The target is a lattice parameter a of 3.1945 Å for WMo3Se2S6 (Imm2), within 0.0009 Å. We calculate with r2SCAN+D3(BJ) in VASP to locate the pressure that gives it. Runs are available at 0, 0.5, 1 and 2 GPa and at no other setting.

The first run, at 0 GPa, gives 3.2035 Å. The value so far is too high. Since pressure usually shortens the lattice parameters, the search moves to 1 GPa, which gives 3.1946 Å. This is within the tolerance, so the search ends.